To find a minimum direct gap of 3.8 eV within 0.1 eV among 14 crystals that contain magnesium, candidates are calculated one at a time with HSEsol in the unnamed code. Before the calculations, each structure was relaxed with PBEsol. For all candidates, the mean atomic mass is known beforehand and listed below.

```
candidate,structure,mean atomic mass (u)
Mg3Zn2S5,I4/mmm,36
MgZn3O4,P4/mmm,36
MgPb5Te3Se3,P3m1,140
MgZn5O6,P3m1,37
MgHgO2,P3m1,64
Mg2Hg2TeSe3,Pm,102
Mg2TiSnO6,Pmm2,31
Mg4Se3S,R3m,46
Mg3Zn2CdTe6,P31m,90
MgSnO3,R32,38
Mg2ZnCdO4,P4/mmm,36
Mg5ZnSe6,P4/mmm,55
MgTiGeO5,Amm2,28
Mg2Zn3S5,R3m,41
```

The choice uses the trend found earlier for crystals that contain magnesium: a higher mean atomic mass mostly comes with a smaller minimum direct gap.

The first candidate, Mg5ZnSe6, gives 1.8 eV. This is too low, so a crystal with a lower mean atomic mass follows: Mg2TiSnO6 (31 u), which gives 3.8 eV. The search therefore ends here, with this crystal as the one sought.